We want to know at which share of Sn replaced by Ge the mean nearest-neighbour distance of Sn2O3 (R-3) comes to 2.0817 Å, give or take 0.0090 Å. The calculations were done with r2SCAN+rVV10 in VASP 6.6.1. Keep in mind that we can run it at 0, 25, 50, 75 and 100 %, and at no other setting.

The first run was at 25 %, with a result of 2.0291 Å. This is below the target, but a single run doesn't show which way to move. A second run at 0 % gave 2.0839 Å. That meets the target within the tolerance, so there was no need to go further. In all, the search used two runs.